Screening crystals with the half-Heusler structure by elastic constant C11

Calculations with MACE-MPA-0+D3(BJ) in MACE are run on 8 crystals with the half-Heusler structure, one after the other, until one has an elastic constant C11 of 243.13 GPa within 2.00 GPa.

The table below lists the volume per atom of each candidate from earlier calculations.

\begin{tabular}{lr}
\hline
candidate & volume per atom (Å³) \\
\hline
ZrNiGe & 16.603 \\
ZrNiSn & 18.790 \\
TiNiGe & 14.599 \\
TaFeSb & 16.773 \\
ZrPtSn & 21.305 \\
TiNiSn & 16.948 \\
TiNiSi & 13.897 \\
ZrPdSn & 21.049 \\
\hline
\end{tabular}

For crystals with the half-Heusler structure, a larger volume per atom mostly goes with a lower elastic constant C11. The choice of candidate follows this. A first calculation on TaFeSb gives 384.59 GPa. To bring the value down, a crystal with a larger volume per atom is chosen. This is ZrPtSn (21.305 Å³), which gives 205.73 GPa. A straight line through the last two results puts the target at a volume per atom of about 20.357 Å³. Of those left, ZrPdSn is nearest, with 21.049 Å³. It gives 183.30 GPa. For ZrPdSn, the value moved the wrong way. The volume per atom is therefore not the only factor. The search goes on. To bring the value up, a crystal with a smaller volume per atom is chosen. This is ZrNiSn (18.790 Å³), which gives 243.91 GPa. This crystal is the one that was looked for.